### Picking one crystal from sheets that contain tantalum by its minimum direct gap

Target: a minimum direct gap of 1.298 eV, within 0.040 eV, among 10 sheets that contain tantalum. Calculations run one candidate at a time, with PBEsol in VASP 6.6.1. Each candidate and its mean nearest-neighbour distance, computed earlier:

| candidate | mean nearest-neighbour distance (Å) |
|---|---|
| TaReS4 | 2.39 |
| TaSbC2 | 2.09 |
| TaReSe4 | 2.52 |
| Ta2BiSbS4O4 | 2.18 |
| TaReSe2S2 | 2.43 |
| ScTa2BiS4O4 | 2.18 |
| Ta2BiAsS4O4 | 2.11 |
| TaHgSeS2 | 2.33 |
| Ta2MoS6 | 2.42 |
| Ta2BiPS4O4 | 2.06 |

Earlier results for sheets that contain tantalum show that those with a larger mean nearest-neighbour distance mostly have a smaller minimum direct gap. This guides the choice.

Starting with TaReSe2S2: 1.413 eV.

The value lies above the target. A larger mean nearest-neighbour distance is called for, and TaReSe4, at 2.52 Å, gives 1.305 eV.

Found after two runs: this crystal is within the tolerance of the target value.